Using LDA in CP2K, we look for the biaxial strain in the (0001) plane at which BiSb3Se6 (R3m) has a mean nearest-neighbour distance of 2.8380 Å, give or take 0.0020 Å. The workflow supports runs at -4.5, -3, -1.5 and 0 % and at no other settings.

We start at -3 %, which gives 2.8091 Å. The value so far is too low. Since stretching a crystal usually moves its atoms apart, the next setting to try is -1.5 %, which gave 2.8228 Å.

Drawing a straight line through the last two results puts the target at about +0.2 %. We run at 0 %, the closest setting available, and get 2.8371 Å. That is inside the tolerance for a target of 2.8380 Å, so we stop after three runs.